**A crystal with a wanted minimum direct gap among crystals that contain copper**

Suppose a minimum direct gap of 0.755 eV is required, within 0.080 eV. Which of 11 crystals that contain copper provides it? We calculate candidates one at a time, using the unnamed code with HSE06.

Earlier calculations give the following values of volume per atom for the candidates.

| candidate | structure | volume per atom (Å³) |
|---|---|---|
| GaCuS2 | R-3m | 19.4 |
| Ga2Cu2Te3S | C2 | 25.2 |
| YCuO2 | R-3m | 15.3 |
| CdCuAgSiS4 | I-4 | 20.9 |
| Al2Cu2Te3S | C2 | 25.1 |
| CdCu2GeTe4 | I-42m | 28.9 |
| SrCu2SiS4 | I-42m | 20.0 |
| CuBiO2 | R-3m | 17.2 |
| GaCuSe2 | I-42d | 22.2 |
| GaCuTe2 | I-42d | 27.7 |
| InCuTe2 | I-42d | 30.6 |

For crystals that contain copper, a larger volume per atom mostly goes with a smaller minimum direct gap, as earlier results show. We use this to choose. The first candidate is GaCuSe2, whose minimum direct gap comes out as 1.359 eV. Too high, then. Next is Ga2Cu2Te3S, whose volume per atom of 25.2 Å³ is larger, and it yields 1.444 eV. Against the rule of thumb, the result for Ga2Cu2Te3S moved away from the target, so volume per atom is not all that counts. The search continues. To bring the value down, CdCu2GeTe4 is calculated (volume per atom 28.9 Å³, larger): 0.749 eV. Since this crystal meets the target, the search is complete after three runs.